For MoSi2 (I4/mmm), the pressure is sought at which the c-axis product of resistivity and mean free path equals 51.36 ×10⁻¹⁶ Ω m² to within 0.30 ×10⁻¹⁶ Ω m². The c-axis product of resistivity and mean free path is calculated with r2SCAN using the unnamed plane-wave code. The accessible settings are limited to 0, 3, 6 and 12 GPa, and the answer is therefore confined to these values.

Starting at 3 GPa, the calculation yielded 49.68 ×10⁻¹⁶ Ω m².

As the value is too low and the direction is not yet known, a second point was calculated at 6 GPa. The result was 48.16 ×10⁻¹⁶ Ω m².

According to a linear estimate based on the last two runs, the target lies at about -0.3 GPa. The nearest possible setting is 0 GPa, and it gave 51.39 ×10⁻¹⁶ Ω m².

The target is thus met within the tolerance, and the search concludes.